I looked for a crystal among 10 crystals that contain scandium with an effective hole mass of 0.63 mₑ within 0.08 mₑ, calculating one candidate at a time with LDA in VASP 6.6.1. The geometries come from a prior relaxation with PBE. Previous calculations provide the band gap for all candidates, as follows:

```json
[
  {"candidate": "Sc2Ga3InN6 (P3m1)", "band gap (eV)": 0.51},
  {"candidate": "ScAlP2 (P3m1)", "band gap (eV)": 1.51},
  {"candidate": "Y2ScInN4 (I-4m2)", "band gap (eV)": 0.73},
  {"candidate": "Sc2AlInN4 (I-4m2)", "band gap (eV)": 1.35},
  {"candidate": "LaYSc2O6 (R32)", "band gap (eV)": 3.81},
  {"candidate": "ScInN2 (R-3m)", "band gap (eV)": 0.90},
  {"candidate": "LaScO3 (P6_3/mmc)", "band gap (eV)": 3.13},
  {"candidate": "ScInSi2O7 (C2)", "band gap (eV)": 3.33},
  {"candidate": "Sc4InN5 (I4/m)", "band gap (eV)": 0.88},
  {"candidate": "ScAlSi2O7 (C2)", "band gap (eV)": 4.45}
]
```

For crystals that contain scandium, earlier results show a larger effective hole mass mostly in those with a larger band gap. The search follows this. ScInSi2O7 comes first. The calculation gives 2.35 mₑ. The result is above the target, so I took Y2ScInN4, with a smaller band gap of 0.73 eV. It gives 0.41 mₑ. The last two results give a linear estimate of about 1.02 eV for the band gap. Among the remaining candidates, ScInN2 is nearest at 0.90 eV. It gives 0.41 mₑ. Since the value is too low, the next choice is Sc2AlInN4, whose band gap is larger at 1.35 eV. The result is 0.68 mₑ. This crystal is the one being sought, so the search ends after four runs.